### Which of the films that contain aluminium has the electron affinity we need

This search covers 8 films that contain aluminium and looks for an electron affinity of 2.48 eV within 0.08 eV, using PBEsol as implemented in GPAW for one candidate after another.

From earlier calculations we already know the band gap of every candidate. Here they are:

| candidate | crystal structure | film | band gap (eV) |
|---|---|---|---|
| AlGa4SbAs4(010) | Cm | 4.1 Å | 1.502 |
| Al6As5P(010) | Cm | 18.0 Å | 0.868 |
| AlBP2(11-20) | P3m1 | 13.9 Å | 0.376 |
| ScAlO3(100) | C2/m | 6.2 Å | 4.476 |
| Al2GaSb2As(100) | Imm2 | 8.5 Å | 0.796 |
| Al2S3(10-11) | R-3c | 7.5 Å | 2.629 |
| VAlC2(11-20) | P6_3mc | 6.6 Å | 0.508 |
| Al2CdSnSb4(010) | Cm | 9.0 Å | 0.320 |

Among films that contain aluminium, a larger band gap mostly goes with a smaller electron affinity, according to earlier results. This tells us where to look first.

1. The first candidate is Al6As5P(010). Its electron affinity comes out as 4.53 eV.
2. The result is above the target. We move to a larger band gap and pick Al2S3(10-11) (2.629 eV), which gives 4.24 eV.
3. To bring the value down we choose a larger band gap: ScAlO3(100) has 4.476 eV and gives 2.15 eV.

No crystal was found in this search. The rule we followed, read together with the values calculated so far, puts the band gap of the wanted crystal between 2.629 eV and 4.476 eV. We have no untried candidate in that interval, so the search stops. Of everything computed, ScAlO3(100) came nearest, with 2.15 eV.